The question is this. At what biaxial strain in the (0001) plane does the density of Al3Ga3As2PN3 (P31m) reach 4.55 g/cm³, within 0.01 g/cm³? We answer it with r2SCAN calculations in VASP 6.6.1. We can only run the calculations at -3.6, -2.4, -1.2 and 0 %.

We start at -1.2 %. The result is 4.46 g/cm³. The result so far is too low. Physics gives a guide here: stretching a crystal usually lowers its density. Following it, we choose -2.4 % and obtain 4.55 g/cm³. The result falls within the tolerance. No further runs are needed.